Our goal was a band gap of 2.974 eV, within 0.030 eV, for GaInO3 (R-3). The question was which biaxial strain in the (0001) plane gave this, and we found out by calculation with HSE06@PBE in GPAW. The structures used here came from an earlier relaxation with PBE. We could only run calculations at 0, +1.2, +2.4 and +3.6 %, so we limited the search to these settings.

At +2.4 %, the first calculation gave 2.592 eV.

The value was below the target, but a single run did not show the direction to move in. We tried 0 % next and got 2.961 eV. The value lay within the tolerance, and the search was complete after two runs.